Which isotropic strain brings the pressure of PtS (P4_2/mmc) to 6.7 GPa, within 0.8 GPa, can be answered with PBEsol calculations in the unnamed plane-wave code, and that is what was done here. Keep in mind that the available settings are limited to -3, -2.4, -1.8, -1.2 and −0.6 %.

The search begins at −0.6 %, which gives 3.0 GPa. Because compressing the lattice raises the pressure, a result that is too low points toward −1.8 %. Running that setting gives 9.9 GPa. A linear estimate from the last two results points to roughly −1.24 %. Running at −1.2 %, the nearest setting to that, gives 6.3 GPa. The result is within the tolerance, which ends the search after three runs.